**Finding the pressure that gives Ag (fcc) a chosen volume per atom**

Here we search for one setting. What pressure brings the volume per atom of Ag (fcc) to 16.852 Å³? We accept any result within 0.060 Å³. The runs use VASP with r2SCAN. Our choice is limited to 0, 3, 6 and 9 GPa. Any other setting is outside what we can compute.

We begin with a run at 0 GPa. It returns 17.298 Å³.
Physics tells us that pressure lowers the volume per atom. The value is too high, so we step to 3 GPa. The result is 16.840 Å³.
That is within the tolerance, so the search ends.
We can go one step further on paper. Interpolating between runs, 16.852 Å³ exactly would come at about 2.92 GPa.